At which strain along [0001] under uniaxial stress does the minimum direct gap of Zn5CdS6 (R3m) equal 1.74 eV, within 0.01 eV? PBEsol calculations in SIESTA 5.4.2 are used to answer this. Runs are available at -1, 0, +1 and +2 % and at no intermediate or further settings.

Starting at +1 %, the calculated value is 1.67 eV. The value is below the target, and the direction of change is not yet known, so a second run is done at 0 %, giving 1.74 eV. Since this is close enough to 1.74 eV, the search is complete.